We searched for the share of B replaced by Al that gave BN (wurtzite) a lattice parameter c of 5.02 Å, within 0.04 Å. The calculations used optB88-vdW in SIESTA 5.4.2. Runs were possible only at 0, 16.7, 66.7, 83.3 and 100 %.

A first run at 16.7 % came out at 4.35 Å. This was too low. With one run only, the direction was unknown. A run at 66.7 % gave 4.71 Å. The result improved but did not reach the target. At 100 %, further along, we got 5.04 Å. That met the tolerance. The search was over after three runs. By interpolation, exactly 5.02 Å corresponded to about 98.0 %.